# Finding the share of B replaced by Ga that gives BN (P-6m2) a chosen band gap

At which share of B replaced by Ga does the band gap of BN (P-6m2) come to 2.085 eV, within 0.100 eV? We answer this with rev-vdW-DF2 calculations in VASP. Only the following settings can be computed: 0, 33.3, 66.7, 83.3 and 100 %.

First run: at 83.3 %, the value is 1.725 eV. The value lies below the target. The direction is not yet known. So we try 33.3 %, which gives 3.198 eV. The linear estimate from the last two runs is about 71 %. We run the nearest setting, 66.7 %. The result is 2.289 eV. The target 2.085 eV lies between the results for 66.7 % and 83.3 %. No setting exists between these two. Neither result is within the tolerance. The best available is 66.7 %, giving 2.289 eV. A line through both results meets the target at roughly 73 %.

The runs are summarized in the following table. They appear in the order in which they were carried out.

```json
[
  {"share replaced (%)": 83.3, "band gap (eV)": 1.725},
  {"share replaced (%)": 33.3, "band gap (eV)": 3.198},
  {"share replaced (%)": 66.7, "band gap (eV)": 2.289}
]
```